Runs with PBEsol in GPAW 26.7.0 are to find the biaxial strain in the (0001) plane at which the strain normal to the plane of MnFeTe2 (P-3m1) is -0.33 %, within 0.08 %. Choice of setting is restricted to -1, -0.5, +0.5 and +1 %.

First run at -0.5 %: 0.39 %.

A crystal that is stretched in a plane usually gets thinner across it. With the value too high, this points to +0.5 %, which gives -0.38 %.

This lies within tolerance. No further runs are needed.

An interpolation between runs puts exactly -0.33 % at about +0.435 %.